Finding the pressure that gives GaCo4Ge3 (Pmc2_1) a target density

Here we search for the pressure that brings the density of GaCo4Ge3 (Pmc2_1) to 8.31 g/cm³ within 0.02 g/cm³, using PET-OMat-S in UPET. The available settings are 0, 1.5, 3, 4.5 and 6 GPa, and no others can be used for a run.

The starting run at 0 GPa comes out at 8.14 g/cm³.

So far the result is too low. We know that pressure raises the density, and this tells us which side to move to. The next setting is 3 GPa, and it gives 8.31 g/cm³.

That is within the tolerance, and the search ends here.